To find a volume per atom of 19.79 Å³, within 0.50 Å³, among 13 crystals of three elements, I ran PBE+D3(BJ) calculations in GPAW for one candidate after another. Below, the candidates are listed with their mean atomic mass, known in advance.

| candidate | mean atomic mass (u) |
|---|---|
| ZnPTe3 (C2/m) | 95.8 |
| GaCuS2 (P4/mmm) | 49.3 |
| CuIO4 (I-42m) | 42.4 |
| Sn3Se5S (Cm) | 87.0 |
| ZnCuS2 (P-4m2) | 48.3 |
| Ga2SeS (C2/m) | 62.6 |
| VSbS4 (P-6m2) | 50.2 |
| SiPbP2 (R3m) | 74.3 |
| AlHO2 (Pmn2_1) | 15.0 |
| Zn2PI (P3m1) | 72.2 |
| AuBiS2 (P3m1) | 117.5 |
| V2Se2S (P-3m1) | 58.4 |
| Mg2BiBr (R3m) | 84.4 |

For crystals of three elements, previous results indicate that the mean atomic mass and the volume per atom tend to rise together: where the mean atomic mass is higher, the volume per atom is mostly larger as well. This informs the order of candidates.

For the first candidate, Sn3Se5S, the volume per atom comes out as 24.99 Å³. Since the result is above the target, I chose a crystal with a lower mean atomic mass, namely Ga2SeS (62.6 u), which gave 23.25 Å³. That is too high, so the next candidate should have a lower mean atomic mass: ZnCuS2, at 48.3 u. It gave 18.29 Å³. A linear estimate from the last two points places the target near a mean atomic mass of 52.6 u. The closest remaining candidate is VSbS4, at 50.2 u, which yielded 19.23 Å³. Since the result is below the target, I chose a crystal with a higher mean atomic mass, namely V2Se2S (58.4 u), which gave 22.66 Å³. I have to report that the search did not turn up the crystal. From the data collected so far, and following the selection rule, its mean atomic mass ought to lie between 50.2 u and 58.4 u. No candidate that has not yet been tried sits in that window. For reference, the closest result was 19.23 Å³ for VSbS4.